Biaxial strain in the (11-20) plane needed for a target mean nearest-neighbour distance in TaN (NiAs type)

The question is which biaxial strain in the (11-20) plane brings the mean nearest-neighbour distance of TaN (NiAs type) to 2.213 Å, within 0.001 Å. It is answered with r2SCAN in VASP. Values are available at -1.5, -1, -0.5 and 0 %. Other settings have no entries.

We start at −0.5 %. This gives 2.203 Å. The current value is too low. The next setting is 0 %, because stretching a crystal usually moves its atoms apart. The result is 2.213 Å. This is within the tolerance. The search ends here.